For K2Se (antifluorite), the aim is to find the share of Se replaced by S at which the density becomes 2.247 g/cm³, within 0.030 g/cm³. This was done with PET-OMat-S+D3(BJ), using UPET 0.3.1. I should say that runs are possible at 0, 25, 50, 75 and 100 % and at nothing in between.

The first setting tried was 50 %, and it gave 2.125 g/cm³.

That is too low, and from one run alone it isn't clear which way to go, so the second run was at 25 %. It gave 2.249 g/cm³.

That meets the target within the tolerance, so there was no need to go further. In all, the search used two runs.